Selecting a crystal by volume per atom among crystals of space group Ima2 that contain oxygen

Question: which of the 10 crystals of space group Ima2 that contain oxygen has a volume per atom of 15.07 Å³, within 0.08 Å³? The volume per atom is calculated with PBE+U in VASP, one candidate at a time.

Candidates and their known mean atomic mass:

```
candidate,mean atomic mass (u)
Sr2AlCoO5,37.9
Eu2Sc2O5,52.6
Sr2MnInO5,47.2
Sr2MnAlO5,37.5
Sr2ScVO5,39.0
Zr2Mn2O7,36.8
Sr2MnGaO5,42.2
Ba2GaFeO5,53.4
Ba2MnGaO5,53.3
TaCrTlO6,59.3
```

In earlier results for crystals of space group Ima2 that contain oxygen, the volume per atom is mostly larger where the mean atomic mass is higher. This is used to select among the candidates.

The first candidate is Sr2MnAlO5. Its volume per atom: 13.16 Å³. Below the target, so the choice moves to a higher mean atomic mass. Ba2GaFeO5 (53.4 u) gives 15.10 Å³. The target is 15.07 Å³, and this crystal meets it. Total: two runs.